# Volume per atom of SnSe2 (CdI2 type) as a function of pressure

We asked at which pressure the volume per atom of SnSe2 (CdI2 type) reaches 23.438 Å³, to within 0.100 Å³, and answered this with LDA calculations in CP2K 2026.2. The setting can take only the values 0, 1, 2 and 4 GPa, and no other values were available for the calculations.

Starting at 4 GPa, we obtain 22.553 Å³. Our value is too low. We know that pressure lowers the volume per atom, so the next setting to try is 2 GPa, and it yields 23.474 Å³. With this, the target of 23.438 Å³ is met within the tolerance, and the search is finished after two runs.